The aim here is to find the pressure that gives BiFeO3 (P4mm) a lattice parameter a of 3.708 Å, within 0.001 Å. All runs use rev-vdW-DF2, in VASP. The calculations cover only the settings 0, 1, 2 and 3 GPa.

The search starts at 0 GPa. This gives 3.715 Å.
The next run uses 2 GPa and gives 3.703 Å. This choice follows from the last result, which was too high, and from the fact that pressure usually shortens the lattice parameters.
A straight line through the last two points crosses the target at about 1.2 GPa. The run at 1 GPa, the nearest setting, gives 3.708 Å.
With this, the target is reached. Three runs were needed in total.